We want to find the strain along [001] under uniaxial stress at which ZnFeSe2 (P-4m2) attains a uniaxial stress of 0.195 GPa, to within 0.040 GPa. This is done with a series of calculations using rev-vdW-DF2 in VASP 6.6.1. The calculations, however, can only be carried out at -2, -1, +1 and +2 %, and at no other settings.

A first calculation at -1 % returns -0.218 GPa. The result up to this point is too low. It is known that more stretching needs more tensile stress, so the setting has to be shifted accordingly, and with +2 % the calculation gives 0.415 GPa. A straight line through the last two runs reaches the target at about +1.0 %. The nearest available setting is +1 %, and there the result is 0.216 GPa. This lies within the tolerance of the target, so the search ends here.